Worked example: searching crystals that contain potassium for a given elastic constant C13

Using VASP and PBEsol, the elastic constant C13 of 14 crystals that contain potassium is calculated candidate by candidate until one reaches 76.2 GPa within 3.0 GPa.

From earlier calculations we already have the formation energy for every candidate:

```
candidate  structure  formation energy (eV/atom)
K4SeS           R-3m                       −1.08
KMnCuS2        I-4m2                       −0.72
Rb2KNbO8       I-42m                       −1.49
CsKIBr          P4mm                       −1.74
K3Sb        P6_3/mmc                       −0.41
K2BaS2         P-3m1                       −1.45
K5Sr2Bi3      I4/mmm                       −0.55
KLiHgTe2       I-4m2                       −0.73
KNbO3            R3m                       −2.65
K2TaNbO6      P4/mmm                       −2.70
KAgO          I4/mmm                       −0.82
K2NiO2        I4/mmm                       −1.17
K2HgO2        I4/mmm                       −1.12
K5ICl4          R-3m                       −1.90
```

For crystals that contain potassium, a higher formation energy mostly goes with a lower elastic constant C13, as earlier results show. We use this to choose.

1. The first candidate is K5ICl4, whose elastic constant C13 comes out as 13.1 GPa.
2. To bring the value up, the next candidate has a lower formation energy: K2TaNbO6 (−2.70 eV/atom). It returns 77.4 GPa.

Since this crystal meets the target, the search is complete after two runs.